Pressure as a control on the Fermi velocity of Pd (fcc)

For Pd (fcc), we search for the pressure that yields a Fermi velocity of 2.846 ×10⁵ m/s within 0.020 ×10⁵ m/s, running PBE calculations in GPAW. Only the settings 0, 5, 10 and 20 GPa enter the calculations, so the answer must come from among them.

At 0 GPa, the first calculation yields 2.753 ×10⁵ m/s.

With the first run at the edge of the range and its value too low, every remaining candidate lies on one side. The search turns to 5 GPa and obtains 2.848 ×10⁵ m/s.

This is within the tolerance of the target value, so the search ends.